**Biaxial strain in the (001) plane and the minimum direct gap of Ti2Sn3Se5S5 (Cm)**

This entry tracks a search over biaxial strain in the (001) plane for Ti2Sn3Se5S5 (Cm). The target is a minimum direct gap of 0.67 eV within 0.01 eV, and each run uses r2SCAN+D3(BJ) in GPAW. Only 0, +1.5, +3 and +4.5 % are available as settings for the runs.

At 0 %, the first calculation returns 0.75 eV. With the starting run at the edge of the range and its value too high, all remaining candidates lie on one side. Result for +3 %: 0.57 eV.

From the last two runs, a linear estimate gives roughly +1.3 %. The closest setting that can be run is +1.5 %, and it yields 0.67 eV. Close enough to 0.67 eV. Done after three runs.